Which of the 16 crystals that contain ruthenium reaches a mean nearest-neighbour distance of 2.43 Å, within 0.03 Å? The candidates are calculated in turn with MACE-MPA-0, using MACE. The mean atomic mass is already known for each candidate and is listed below.

| candidate | structure | mean atomic mass (u) |
|---|---|---|
| HfIrRu2O8 | Pmmm | 58.4 |
| Ca2RuBiO6 | Fm-3m | 48.6 |
| Ca2TiRuO6 | Pmm2 | 32.5 |
| EuPdRuAs2 | P4/nmm | 101.9 |
| Co2Ru4WMo | P-6m2 | 100.2 |
| RuOs3GeSn3 | P1 | 137.6 |
| CoPdRu2Si8 | R3m | 49.3 |
| Ti4Ni3RuSi4 | Pm | 48.4 |
| RuRe | P3m1 | 143.6 |
| TiTaNbRu3 | P4mm | 104.2 |
| TiRu3O8 | C2/m | 39.9 |
| Ta3Ru5W2 | P4/mmm | 141.6 |
| FeCoRuSi | F-43m | 61.0 |
| CrRuAs2 | Pmc2_1 | 75.7 |
| MnCo2Ni2Pt2Ru | P4/mmm | 97.7 |
| IrRu3Se8 | R-3 | 93.9 |

Earlier results for crystals that contain ruthenium show that those with a higher mean atomic mass mostly have a larger mean nearest-neighbour distance. This guides the choice of the next candidate.

For RuOs3GeSn3, taken first, the result is 2.55 Å. The value is above the target, which points to a lower mean atomic mass. Accordingly, TiTaNbRu3 (mean atomic mass 104.2 u) is calculated and gives 2.68 Å. The result for TiTaNbRu3 moved away from the target, against the rule of thumb, so the mean atomic mass is not all that counts. The search continues. Since the value lies above the target, CrRuAs2 follows, with its lower mean atomic mass of 75.7 u. It yields 2.45 Å. This agrees with the target of 2.43 Å within the tolerance, which identifies the crystal sought after three runs.